Screening crystals that contain fluorine for a given band gap

Which of 10 crystals that contain fluorine has a band gap of 3.40 eV, within 0.20 eV? The band gap is calculated with WC in GPAW, one candidate at a time. The candidates and their formation energies, known from earlier runs:

```json
[
  {"candidate": "PbF3", "structure": "Fm-3m", "formation energy (eV/atom)": -2.088},
  {"candidate": "LaH2F", "structure": "P6/mmm", "formation energy (eV/atom)": -1.635},
  {"candidate": "GeF3", "structure": "Fm-3m", "formation energy (eV/atom)": -2.271},
  {"candidate": "ZnCd2F6", "structure": "P-3m1", "formation energy (eV/atom)": -2.129},
  {"candidate": "NaZn2TlF6", "structure": "Pmm2", "formation energy (eV/atom)": -2.238},
  {"candidate": "Ca4Cl5F3", "structure": "P-43m", "formation energy (eV/atom)": -2.818},
  {"candidate": "SrMgF4", "structure": "P4/mmm", "formation energy (eV/atom)": -3.564},
  {"candidate": "Cd2HgF6", "structure": "P-3m1", "formation energy (eV/atom)": -1.900},
  {"candidate": "PdSnF6", "structure": "R-3", "formation energy (eV/atom)": -1.854},
  {"candidate": "Sc3C2F", "structure": "P-3m1", "formation energy (eV/atom)": -1.377}
]
```

For crystals that contain fluorine, a higher formation energy has mostly gone with a smaller band gap in earlier results. This guides the choice here.

1. Began with Ca4Cl5F3 and got 5.16 eV.
2. Since the last result is too high, tried GeF3 (a higher formation energy, −2.271 eV/atom) and got 3.30 eV.

Match found: this is the crystal that was looked for. Search closed.